**Effect of biaxial strain in the (001) plane on the strain normal to the plane of Cu3Sn (Pmmn)**

The aim is the biaxial strain in the (001) plane giving Cu3Sn (Pmmn) a strain normal to the plane of -1.884 %, within 0.200 %, found by PET-OMAD-S calculations in UPET. The runs are restricted to -1.5, -0.75, +0.75 and +1.5 %.

A first calculation at +0.75 % yields -0.959 %. With the current value too high, the search moves to +1.5 %, because a crystal that is stretched in a plane usually gets thinner across it. This setting gives -1.882 %. This is within the tolerance of the target, and the search ends.